Finding a crystal with a target Debye temperature among crystals of space group P-3m1

Which of the 16 crystals of space group P-3m1 has a Debye temperature within 20.0 K of 273.7 K? I calculated the candidates in turn with PBEsol, using VASP 6.6.1. The table below gives the volume per atom of the candidates, taken from earlier calculations.

| candidate | volume per atom (Å³) |
|---|---|
| RbAu3Se2 | 28.03 |
| Sr3SeS2 | 27.72 |
| NiRu2 | 12.58 |
| YScAl2O6 | 11.00 |
| Al3Ni2 | 13.49 |
| Y2SO2 | 16.01 |
| Rb2GeF6 | 15.66 |
| VMoC2 | 9.71 |
| Hf2TaC3 | 11.74 |
| ZrPb2O6 | 12.07 |
| MgPb2Se3 | 25.72 |
| LiMg2Ag3 | 16.94 |
| Hf2PC | 14.77 |
| Al3Pd2 | 15.78 |
| Al3Pt2 | 15.87 |
| Cd2SnS3 | 21.03 |

The choice of the next candidate is guided by earlier results for crystals of space group P-3m1, in which a larger volume per atom mostly coincided with a lower Debye temperature.

The calculation for RbAu3Se2, the first candidate, gives 102.9 K.

Since the result is below the target, I chose a crystal with a smaller volume per atom, namely Cd2SnS3 (21.03 Å³), which gave 279.7 K.

This is the crystal in question, and the search ends after two runs.